Adjusting the pressure until La4Y2O9 (C2/m) has the required band gap

I looked for the pressure at which the band gap of La4Y2O9 (C2/m) hits 3.658 eV (tolerance 0.007 eV), using PBEsol in VASP 6.6.1. Runs are only available at 0, 5, 10 and 15 GPa.

The first run, at 0 GPa, gives 3.744 eV. The value from the first run, at the edge of the available settings, is too high. That leaves one direction only, and 5 GPa gives 3.713 eV. A straight line through the last two runs reaches the target at about 13.9 GPa. The nearest available setting is 15 GPa, which gives 3.644 eV. Since the target falls between 5 GPa and 15 GPa, I tried 10 GPa in between and got 3.677 eV. No setting reaches 3.658 eV within the tolerance. 10 GPa and 15 GPa are neighbours and bracket it, but both miss. The closest is 15 GPa with 3.644 eV, and a straight line between the two results crosses 3.658 eV at about 12.9 GPa.

Every run above is in the table below, in the order it was made.

| pressure (GPa) | band gap (eV) |
|---|---|
| 0 | 3.744 |
| 5 | 3.713 |
| 15 | 3.644 |
| 10 | 3.677 |